PBE calculations in the unnamed plane-wave code locate the biaxial strain in the plane normal to [001] that gives TiB2 (P6/mmm) a pressure of 10.3 GPa, within 0.3 GPa. The available runs cover -4.64, -2.21, -2.08, -1.05, -0.84, -0.5, -0.2, +0.84, +2, +2.07, +2.84 and +3.86 % and no settings in between.

The first run, at +2.07 %, gives −8.5 GPa. The current result is too low, and stretching a crystal lowers the pressure in it. The search therefore tries −0.84 % next and obtains 3.9 GPa. A straight line through the last two runs reaches the target at about −2.342 %. The nearest available setting is −2.21 %, which gives 10.8 GPa. From the last two runs, a linear estimate gives about −2.111 %. The closest setting is −2.08 %, and it gives 10.1 GPa. That meets the target of 10.3 GPa within the tolerance, and the search stops.